Finding the pressure that gives Ge (diamond) a set lattice parameter a

At which pressure does the lattice parameter a of Ge (diamond) come to 5.5339 Å, within 0.0070 Å? We find out with PBEsol in VASP 6.6.1. Only a fixed set of settings is available: 0, 1.5, 3, 4.5 and 6 GPa.

We start at 0 GPa. The result is 5.6725 Å. Our current result is too high. Because pressure usually shortens the lattice parameters, we choose 3 GPa next. That run gives 5.5965 Å.

A straight line through the last two runs reaches the target at about 5.5 GPa. The nearest available setting is 6 GPa. It gives 5.5337 Å. This meets the target of 5.5339 Å. The search ends.